Search over pressure for In2SbAs (P-4m2). Goal: density 5.702 g/cm³ ± 0.020 g/cm³. Each run uses PBE in VASP. The available settings are limited to 0, 1.5, 3 and 4.5 GPa.

At 0 GPa the result is 5.362 g/cm³.

Pressure raises the density. With the value too low, the next run uses 3 GPa and gives 5.704 g/cm³.

The target was 5.702 g/cm³. This result is within tolerance, and the search stops here.

The interpolated setting for exactly 5.702 g/cm³ is about 2.98 GPa.